Searching point defects in crystals that contain zinc for a crystal with a given maximum gap near the Fermi level

The search covers 14 point defects in crystals that contain zinc and stops at one whose maximum gap near the Fermi level is 1.086 eV, within 0.090 eV. Calculations use PBEsol in the unnamed plane-wave code, one candidate per run. The table below collects the distance to the site's neighbours of all candidates, as obtained in earlier calculations.

```
candidate     crystal structure                             defect  mean distance to neighbours (Å)
Zn2GaCuS4                 I-42m         Ag-doped, cell of 32 atoms                           2.4403
MgZnSi2N4                    Pc          C-doped, cell of 32 atoms                           1.8148
ZnAlGaO4                   Imma         Li-doped, cell of 28 atoms                           1.9663
ZnTe                zinc blende         Re-doped, cell of 32 atoms                           2.5677
ZnSe                   wurtzite         Mn-doped, cell of 36 atoms                           2.4777
Ba3ZnN2O                 P4/mmm         As-doped, cell of 28 atoms                           2.1774
ZnSnO3                      R-3         Ge-doped, cell of 40 atoms                           2.2279
Zn3Cd2Te2S3                 R3m         Cl-doped, cell of 40 atoms                           2.6597
ZnSiO3                     Imm2                            8.33% N                           1.8062
ZnI2                          –  Br-doped, sheet, cell of 36 atoms                           2.4333
Mg3Zn2O5                 I4/mmm         Cd-doped, cell of 50 atoms                           2.2472
ZnSnF6                      R-3         Pb-doped, cell of 32 atoms                           2.0836
Zn2Si2As3P                   C2         Te-doped, cell of 32 atoms                           2.6166
Zn2CdHgSe2S2                 Pm         Bi-doped, cell of 32 atoms                           2.7626
```

Earlier results for point defects in crystals that contain zinc show that those with a larger distance to the site's neighbours mostly have a smaller maximum gap near the Fermi level. The search uses this to choose the next candidate.

1. Calculation of Ag-doped Zn2GaCuS4 comes first and gives 1.233 eV.
2. Too high. The next candidate, Mn-doped ZnSe, has a larger distance to the site's neighbours of 2.4777 Å and gives 1.065 eV.

With this value inside the tolerance, the crystal is the one sought, and the workflow finishes after two runs.